# Search over biaxial strain in its plane for a wanted band gap of Hf3SeS5 (single layer)

Calculations with HSE06 in VASP were used to find the biaxial strain in its plane at which Hf3SeS5 (single layer) has a band gap of 2.05 eV, within 0.02 eV. Structural relaxation had been carried out beforehand with PBEsol. Runs can only be carried out at the following settings: -0.75, 0, +0.75 and +1.5 %.

At +0.75 %, the first run gave 1.95 eV. Too low a value was obtained, and one run does not show which way to go. A second run at 0 % gave 1.85 eV. A straight line through the last two results gives about +1.50 % for the target. The nearest available setting is +1.5 %, which gave 2.06 eV. The tolerance is met by this value, so the search was concluded.